**Searching crystals that contain phosphorus for a wanted maximum zone-centre phonon frequency without LO shift**

Question: which of these 13 crystals that contain phosphorus reaches a maximum zone-centre phonon frequency without LO shift of 397 cm⁻¹, within 10 cm⁻¹? We answer it with PBEsol in the unnamed plane-wave code, one candidate per run. We already know the bulk modulus of every candidate from earlier calculations:

\begin{tabular}{lrr}
\hline
candidate & structure & bulk modulus (GPa) \\
\hline
Al2In2BiP3 & Amm2 & 62.2 \\
Mo2SiP & P-6m2 & 224.7 \\
In4SbP3 & R3m & 58.1 \\
Al3As2P & P3m1 & 76.8 \\
HfMoPC & P3m1 & 221.2 \\
CaLiP & P-62m & 53.1 \\
Al3In5As4P4 & Cm & 66.9 \\
AlP & NiAs type & 110.6 \\
B2PN & P3m1 & 222.7 \\
GaIn5SbP5 & Pmm2 & 63.2 \\
Ta2NbP3 & P-62c & 166.0 \\
Ga3CuP2Se2 & P-4m2 & 77.9 \\
Mo2SbP & P-6m2 & 192.4 \\
\hline
\end{tabular}

For crystals that contain phosphorus, earlier results show that a higher bulk modulus mostly goes with a higher maximum zone-centre phonon frequency without LO shift. We use this to pick the next candidate.

First we calculate Al3As2P. Its maximum zone-centre phonon frequency without LO shift is 426 cm⁻¹. The result is too high. Next comes a crystal with a lower bulk modulus. We take GaIn5SbP5 (63.2 GPa) and get 327 cm⁻¹. The result is too low. Next comes a crystal with a higher bulk modulus. We take Al3In5As4P4 (66.9 GPa) and get 402 cm⁻¹. The search ends here, after three runs. This is the crystal we looked for.